The task is to find, among 12 crystals of space group P6_3/mmc, a crystal with a shear modulus of 54 GPa, to within 2 GPa, calculating one candidate at a time with SevenNet-l3i5 in SevenNet.

Earlier calculations provide the mean nearest-neighbour distance for all of the candidates, collected in this table:

```
candidate  mean nearest-neighbour distance (Å)
TiCuSb                                   2.697
HgBiO2                                   2.403
Ti3GaN2                                  2.204
Li2S                                     2.487
Al5Ni2                                   2.413
Li3Ag                                    2.838
LiNi2Si                                  2.351
Mg4Ga2O7                                 1.977
MgScGe                                   2.789
CdNi2Si                                  2.419
NiIrGe                                   2.451
AlInSe3                                  2.587
```

We lean on earlier results for crystals of space group P6_3/mmc here, which show that those with a larger mean nearest-neighbour distance mostly have a lower shear modulus.

We start with Li3Ag, and its shear modulus comes out as 8 GPa. We're below the target, so we pick Al5Ni2, whose mean nearest-neighbour distance of 2.413 Å is smaller. That gives 37 GPa. Following a straight line through the last two results lands at a mean nearest-neighbour distance near 2.164 Å. Ti3GaN2, at 2.204 Å, is the nearest remaining match, and it gives 98 GPa. Drawing a straight line through the last two points, the target should sit near a mean nearest-neighbour distance of 2.355 Å. The closest remaining candidate is LiNi2Si, at 2.351 Å, which gives 53 GPa. That matches the target of 54 GPa, so this is the crystal the search was after.